This search looks for the number of layers at which the minimum direct gap of HfSeS (P3m1) hits 2.473 eV to within 0.007 eV, using HSE06@PBE as implemented in GPAW 26.7.0. We did not relax the structures again here. They come from an earlier relaxation with PBE+D3(BJ). Calculations can be done at 1, 2, 3 and 4 layers, and at no other setting.

Starting point: 2 layers, which gives 2.547 eV.

We are above the target and do not yet know which way to move. So the next run is at 4 layers, which gives 2.448 eV.

Since the results at 2 layers and 4 layers bracket the target, we pick 3 layers, which lies between them, and get 2.476 eV.

That meets the target: at 3 layers the result is 2.476 eV, after three runs in total.